**Adjustment of biaxial strain in the (001) plane to reach a specified volume per atom for Si2GeSn (Pmm2)**

This search addresses the biaxial strain in the (001) plane at which Si2GeSn (Pmm2) attains a volume per atom of 24.432 Å³ (tolerance 0.060 Å³), using VASP 6.6.1 at the LDA level. Only the settings 0, +1.5, +3 and +4.5 % were accessible to the calculations.

The first run, at +4.5 %, gives 24.763 Å³. Because stretching a crystal usually gives it more volume and the current value was too high, +3 % was chosen for the next run, giving 24.420 Å³. The tolerance is therefore satisfied, and the search was completed after two runs. By interpolating between the calculated points, a value of precisely 24.432 Å³ is expected near +3.05 %.